Searching among crystals of four elements for a crystal with a given bulk modulus

Here I look among 15 crystals of four elements for one with a bulk modulus of 209 GPa within 7 GPa, calculating each candidate in turn with PET-OMat-S+D3(BJ) in UPET.

From earlier calculations, the candidates have the following volumes per atom.

```json
[
  {"candidate": "In3Sb3Te8Se", "structure": "Cm", "volume per atom (Å³)": 29.996},
  {"candidate": "Cs4Sn3PbBr12", "structure": "Im-3m", "volume per atom (Å³)": 40.037},
  {"candidate": "MgCdSn2As4", "structure": "I-4", "volume per atom (Å³)": 27.877},
  {"candidate": "Cd3HgTe3Se", "structure": "Cm", "volume per atom (Å³)": 33.270},
  {"candidate": "In2BiSbTe6", "structure": "Cm", "volume per atom (Å³)": 31.076},
  {"candidate": "MgAlSbTe", "structure": "R3m", "volume per atom (Å³)": 30.950},
  {"candidate": "AlGa3Cd2Se8", "structure": "C2", "volume per atom (Å³)": 25.494},
  {"candidate": "Sc9Al2InN12", "structure": "C2/m", "volume per atom (Å³)": 10.854},
  {"candidate": "Al2In4SbAs5", "structure": "Cm", "volume per atom (Å³)": 27.467},
  {"candidate": "Rb4PdPtC4", "structure": "C2/m", "volume per atom (Å³)": 26.127},
  {"candidate": "Bi3SbS4Br4", "structure": "Pm", "volume per atom (Å³)": 26.695},
  {"candidate": "AlGa2BAs4", "structure": "Pm", "volume per atom (Å³)": 20.365},
  {"candidate": "ScAl2InN4", "structure": "P4/mmm", "volume per atom (Å³)": 10.351},
  {"candidate": "Al3B2SbAs4", "structure": "Cm", "volume per atom (Å³)": 20.039},
  {"candidate": "Sr2VGaO6", "structure": "Fm-3m", "volume per atom (Å³)": 11.630}
]
```

I choose using a trend from earlier results for crystals of four elements: where the volume per atom is larger, the bulk modulus is mostly lower.

First I calculate AlGa2BAs4: 78 GPa.

Since that falls short, I pick ScAl2InN4, with the smaller volume per atom of 10.351 Å³. Its result is 209 GPa.

That matches the target of 209 GPa within the tolerance, so I stop here.